The question was what biaxial strain in the (001) plane brings the band gap of Na2CO3 (C2/m) to 3.884 eV, give or take 0.003 eV. I searched for the answer with PBE in VASP. The settings available to me are -2.4, -1.2, 0, +1.2 and +2.4 %, and nothing in between.

I started at 0 % and got 3.860 eV. Since the value was too low and one run says nothing about the direction, I checked -2.4 % too and found 3.886 eV. This is close enough to 3.884 eV, and the search ended with that run.